Which of the crystals of two elements has the target Young's modulus?

This search covers 10 crystals of two elements. The goal is a Young's modulus of 134.32 GPa within 6.00 GPa, and we calculate candidates one at a time using SevenNet-l3i5 in SevenNet 0.13.0.

For each candidate, the volume per atom from earlier calculations is as follows.

```
candidate,structure,volume per atom (Å³)
NbMo3,Fm-3m,16.514
Ge4Sn,I-4m2,25.824
NbIr3,Cu3Au type,15.192
Fe5Pd,P-6m2,11.829
FeCo7,P-6m2,10.815
Nb5P6,P6_3/mcm,16.621
Ge7Pb,Pmm2,25.903
SrHg,CsCl type,32.543
Al7Pd3,Im-3m,17.056
Mg2Al5,I4/mmm,18.037
```

For crystals of two elements, earlier calculations suggest that the volume per atom and the Young's modulus tend to move in opposite directions: a larger volume per atom mostly means a lower Young's modulus. That guides which candidate to try.

First up is NbMo3, with a Young's modulus of 95.39 GPa.

Below the target. Fe5Pd has a smaller volume per atom, 11.829 Å³, and gives 138.17 GPa.

So this is the one, and no further candidates need checking.